Locating the biaxial strain in the (0001) plane at which AlIn5N6 (P3m1) reached the desired mean nearest-neighbour distance

Calculations with PET-MAD-S 1.6 in UPET were made to find at which biaxial strain in the (0001) plane the mean nearest-neighbour distance of AlIn5N6 (P3m1) would come to 2.0796 Å, with a tolerance of 0.0010 Å. No settings other than -1.5, -0.75, 0, +0.75 and +1.5 % could be used for the runs.

The first run, at 0 %, gave 2.0854 Å.

The current result was too high. As stretching a crystal usually moves its atoms apart, the setting was moved to -0.75 %, where the value came out at 2.0793 Å.

With this value inside the tolerance, the search was complete after two runs.

Between the runs, a value of exactly 2.0796 Å was estimated to lie at about -0.713 %.